We sought the pressure at which the minimum direct gap of AuCl3 (P2_1/c) reaches 2.951 eV, within 0.020 eV, using PBE0@PBE calculations in GPAW. The crystal structures had been relaxed beforehand with a different method, r2SCAN+D3(BJ). No setting other than 0, 2, 4 and 8 GPa is accessible to the calculations.

A first calculation at 2 GPa yielded 3.205 eV.

The value was too high, but one run cannot show the direction. We therefore ran a second calculation at 4 GPa and obtained 3.132 eV.

A linear estimate from the last two runs places the target near 9.0 GPa. We used the nearest available setting, 8 GPa, and obtained 2.959 eV.

This lies within the tolerance of the target value. No further runs are needed.